**Screening crystals that contain niobium by effective electron mass**

Of 11 crystals that contain niobium, one is sought whose effective electron mass is 0.815 mₑ, within 0.030 mₑ. Runs use AM05 in SIESTA 5.4.2, one candidate after another.

From earlier calculations, the candidates have the following values of band gap.

| candidate | structure | band gap (eV) |
|---|---|---|
| Li2TaNbO6 | R3 | 3.4 |
| Y2TaNbO8 | Immm | 2.2 |
| ScNbO4 | Cmmm | 2.0 |
| Sr2NbBiO6 | Amm2 | 3.3 |
| Rb2KTaNb2O9 | P3m1 | 2.1 |
| Ca2NbBiO6 | Amm2 | 3.1 |
| SrLi2TaNbO7 | I4mm | 1.5 |
| Li2NbBiO6 | R3 | 1.2 |
| LaMg2NbO6 | C2/m | 2.9 |
| NbSn2BiO6 | Amm2 | 2.2 |
| LaNbSn2O6 | C2/m | 1.6 |

Earlier results for crystals that contain niobium show that those with a larger band gap mostly have a larger effective electron mass. This guides the choice here, though the rule is drawn from crystals that contain niobium only. First candidate: Y2TaNbO8. It gives 1.005 mₑ. That is too high, so next comes a crystal with a smaller band gap: ScNbO4, at 2.0 eV. It gives 0.821 mₑ. That result meets the target of 0.815 mₑ, and the search stops after two runs.